Which of 13 crystals that contain oxygen has a density of 4.3 g/cm³, give or take 0.1 g/cm³? To answer this, we calculate the density of one candidate after another, using WC in Quantum ESPRESSO. The mean atomic mass of every candidate is known in advance and is given in the following table.

<table>
<tr><th>candidate</th><th>structure</th><th>mean atomic mass (u)</th></tr>
<tr><td>SrHfO3</td><td>cubic perovskite</td><td>62.82</td></tr>
<tr><td>ZrSeO</td><td>half-Heusler</td><td>62.06</td></tr>
<tr><td>NbO</td><td>Pm-3m</td><td>54.45</td></tr>
<tr><td>La2O3</td><td>P6/mmm</td><td>65.16</td></tr>
<tr><td>ZrSO</td><td>half-Heusler</td><td>46.43</td></tr>
<tr><td>CaTi2PbO6</td><td>Pmm2</td><td>43.90</td></tr>
<tr><td>TaFePb2O6</td><td>P4/mmm</td><td>74.72</td></tr>
<tr><td>LaYMgO4</td><td>I4mm</td><td>45.16</td></tr>
<tr><td>LaYAl2O6</td><td>I-42m</td><td>37.78</td></tr>
<tr><td>YAlCO</td><td>P6_3mc</td><td>35.97</td></tr>
<tr><td>Cs2TaNbO6</td><td>Fm-3m</td><td>63.57</td></tr>
<tr><td>MgSc4CdO8</td><td>F-43m</td><td>31.75</td></tr>
<tr><td>LaNbO4</td><td>P-4m2</td><td>49.30</td></tr>
</table>

We can guide the search with a trend seen in earlier results for crystals that contain oxygen: where the mean atomic mass is higher, the density is mostly higher as well.

As a first candidate we take La2O3, which gives 4.8 g/cm³. Too high. A crystal with a lower mean atomic mass should bring us closer, so we try ZrSeO with 62.06 u, which gives 5.9 g/cm³. Against our expectation, the result for ZrSeO moved away from the target, a reminder that the mean atomic mass is only a rough guide. The search continues. Since we are above the target, the next candidate should have a lower mean atomic mass. We choose LaNbO4, whose mean atomic mass is 49.30 u, and get 6.6 g/cm³. Contrary to the rule of thumb, LaNbO4 takes us further from the target. Clearly the mean atomic mass does not decide everything, and the search goes on. Because the value is above the target, we look for a lower mean atomic mass and take MgSc4CdO8 (31.75 u). Its result is 4.3 g/cm³. This matches the target of 4.3 g/cm³, so the search stops after four runs.